## Search for the biaxial strain in the (001) plane that gives CaIrO3 (Cmcm) the wanted mean nearest-neighbour distance

For CaIrO3 (Cmcm), the biaxial strain in the (001) plane was sought at which the calculated mean nearest-neighbour distance equals 2.0826 Å within 0.0005 Å. All runs used PBE in Quantum ESPRESSO. At -1, -0.5, 0, +0.5 and +1 %, and at no other setting, runs could be performed.

The search begins at -1 %, where the result is 2.0814 Å. So far the result is too low, and stretching a crystal usually moves its atoms apart. The search therefore moves to 0 %, where the value is 2.0867 Å. The target lies between the results at -1 % and 0 %, so the next run is at -0.5 %, between the two, and gives 2.0840 Å. Between the adjacent settings -1 % and -0.5 % the results enclose 2.0826 Å without either lying within the tolerance. A linear estimate between them gives about -0.77 %. The closest of the computed results is 2.0814 Å, obtained for -1 %.

All runs described above are listed below in the order in which they were made.

| strain (%) | mean nearest-neighbour distance (Å) |
|---|---|
| -1 | 2.0814 |
| 0 | 2.0867 |
| -0.5 | 2.0840 |